### Screening crystals of space group Cmmm that contain sulfur for a target density

Out of 11 crystals of space group Cmmm that contain sulfur, I want one whose density comes to 6.375 g/cm³ within 0.200 g/cm³. The calculations use PET-OMat-S in UPET, and I do them for one candidate at a time. The mean atomic mass is already known for every candidate and is listed below.

| candidate | mean atomic mass (u) |
|---|---|
| MnCrS4 | 39 |
| MoS2O9 | 25 |
| W2TeS6O3 | 61 |
| Sn4SeS3 | 81 |
| SnPb3S4 | 109 |
| Zr3S4 | 57 |
| RuSnS4 | 58 |
| Pb3Te2S | 151 |
| Cd3PbS4 | 84 |
| Ge4SeS3 | 58 |
| Pb4SeS3 | 125 |

For crystals of space group Cmmm that contain sulfur, earlier results link a higher mean atomic mass to a higher density in most cases. That guided which candidate I took. Starting with Ge4SeS3, I obtain a density of 4.649 g/cm³. The value lies below the target, which points to a higher mean atomic mass. The next candidate is SnPb3S4, with 109 u, and it yields 6.795 g/cm³. The straight line through the last two results meets the target near a mean atomic mass of 99 u, so I ran Cd3PbS4, whose mean atomic mass of 84 u is the closest left. It gives 6.242 g/cm³. The result meets the target value 6.375 g/cm³, so this is the crystal I was looking for.